Target: an elastic constant C12 of 129.23 GPa, within 4.00 GPa, among 12 crystals of space group P3m1. Calculations run one candidate at a time, with optB88-vdW in CP2K.

Known mean nearest-neighbour distance of the candidates, taken from earlier calculations:

```
candidate  mean nearest-neighbour distance (Å)
Zn3HgSeS3                               2.4100
SnIBr                                   3.1267
GeSeS                                   2.5216
CdIBr                                   2.9143
SnSeS                                   2.6977
Al3BAs2P2                               2.2698
WSnSe2S2                                2.5755
YAlInN3                                 2.2603
WMoSe2S2                                2.4716
SiSeS                                   2.4053
AlInSbAs                                2.5927
Mo2SeS3                                 2.4468
```

Among crystals of space group P3m1, a larger mean nearest-neighbour distance has mostly gone with a lower elastic constant C12 in earlier results, so that guides which candidate to try.

A first calculation for CdIBr gives 18.01 GPa. To raise the result, the next crystal has a smaller mean nearest-neighbour distance: YAlInN3, at 2.2603 Å. Its calculation gives 147.58 GPa. A linear estimate from the last two results points to a mean nearest-neighbour distance near 2.3529 Å. The closest remaining candidate is SiSeS, at 2.4053 Å, which gives 41.50 GPa. A straight line through the last two results puts the target at a mean nearest-neighbour distance of about 2.2854 Å. Of those left, Al3BAs2P2 comes nearest (2.2698 Å) and gives 48.08 GPa. Search closed without a match. The results so far and the search rule put the wanted mean nearest-neighbour distance between 2.2603 Å and 2.2698 Å, but no untried candidate falls in that range. Closest: YAlInN3, at 147.58 GPa.